### Picking a crystal by its minimum optical phonon frequency among crystals that contain antimony

Which of these 13 crystals that contain antimony has a minimum optical phonon frequency of 154.72 cm⁻¹, within 3.00 cm⁻¹? We'll check them one by one, using PET-OMat-S in UPET 0.3.1. Earlier calculations gave the bulk modulus for every candidate. The table lists them.

| candidate | bulk modulus (GPa) |
|---|---|
| GaCu6Sb (Pmm2) | 105 |
| Sr6SbPN2 (P4/mmm) | 47 |
| AlGa2InSb4 (Cm) | 43 |
| Al2SbAs (R3m) | 57 |
| NiOs3Sb3As5 (Pm) | 130 |
| Si2BiSbO8 (I-4m2) | 138 |
| AlIn5Sb6 (Cm) | 41 |
| In4Sb2AsP (P1) | 43 |
| AlIn2Sb3 (I-4m2) | 40 |
| AlGaIn2Sb4 (R3m) | 42 |
| FeNi2SbO6 (R3) | 163 |
| Ga2InSbN2 (Imm2) | 77 |
| Al3BiSb2 (I-4m2) | 45 |

We look at earlier results for crystals that contain antimony. Those with a higher bulk modulus mostly show a higher minimum optical phonon frequency. So we choose with that in mind.

1. The first run is AlIn5Sb6, and it gives 24.47 cm⁻¹.
2. That's below the target. We go for a higher bulk modulus: FeNi2SbO6, with 163 GPa. Result: 156.34 cm⁻¹.

This crystal fits. The search ends here.